To find the pressure that brings the lattice parameter c of ZrTiPb2O6 (P4/mmm) to 4.103 Å (within 0.004 Å), I ran a series of MACE-MPA-0 calculations in MACE. Keep in mind that I can only compute at 0, 2.5, 5, 7.5 and 10 GPa.

At 0 GPa the first calculation gives 4.125 Å. So far the value is too high. We know that pressure usually shortens the lattice parameters, so the next setting I tried was 5 GPa. It gave 4.085 Å.

Fitting a straight line to the last two points puts the target near 2.8 GPa, so I ran the closest available setting, 2.5 GPa, and got 4.104 Å. That is within the tolerance, so I stopped there.